### Finding the share of Te replaced by I that gives Sb2Te2Se (Cm) a chosen lattice parameter c

The task is to find the share of Te replaced by I at which the lattice parameter c of Sb2Te2Se (Cm) reaches 7.345 Å, within 0.020 Å. We answer this with PBE+D3(BJ) calculations in VASP 6.6.1. The available settings are 0, 6.25, 12.5 and 25 %. Calculations at any other setting cannot be requested.

At 0 %, the first calculation gives 7.224 Å. Since the first run already sat at one end of the range and fell short, the search can only continue in one direction. The next run uses 6.25 % and returns 7.275 Å.

A linear estimate based on the last two runs points to about 14.8 %. At 12.5 %, the closest setting available, we obtain 7.351 Å. Since this is close enough to 7.345 Å, within the tolerance, no further runs are needed. The search took three runs in total.